Which pressure gives AuBr (I4_1/amd) a minimum direct gap of 2.231 eV, within 0.040 eV? This is found by calculation, with r2SCAN in Quantum ESPRESSO 7.5. Geometries come from an earlier relaxation with PBE. Calculations are limited to 0, 2, 4 and 6 GPa.

A first run is made at 6 GPa. It gives 1.470 eV. The first run used the setting at one end of the range, and its value was too low. Only settings on one side remain, so 2 GPa is next. It gives 2.051 eV. The last two runs, joined by a straight line, point to about 0.8 GPa. The run is made at 0 GPa, the nearest setting, and gives 2.244 eV. That is within the tolerance, so the search ends here.